We search 11 crystals that contain germanium for a density of 7.99 g/cm³, within 0.20 g/cm³, calculating one candidate at a time with LDA in GPAW. For each candidate, the mean atomic mass is known in advance, as the following table shows.

```
candidate     structure  mean atomic mass (u)
SrGaGeH            P3m1                  57.7
NiGe             P6/mmm                  65.7
V2GeSnC2           P3m1                  52.9
ZrTiSi3Ge            C2                  49.3
Hf2Ge2SeS          P4mm                 102.2
ZnPtGe2           P-3m1                 101.4
GeSeS                Cc                  61.2
HfGeO4           P2_1/m                  52.5
Ge2Sb2S5          P-3m1                  61.0
Ir4Si3Ge             R3                 115.7
Mg2Ge      antifluorite                  40.4
```

Since earlier results for crystals that contain germanium show that a higher mean atomic mass mostly comes with a higher density, we choose the next candidate with this in mind.

Beginning with V2GeSnC2, we find a density of 6.00 g/cm³.

The value is too low. A higher mean atomic mass should help, so we take NiGe, whose mean atomic mass is 65.7 u, and obtain 8.15 g/cm³.

We have therefore found the crystal in question and can stop here.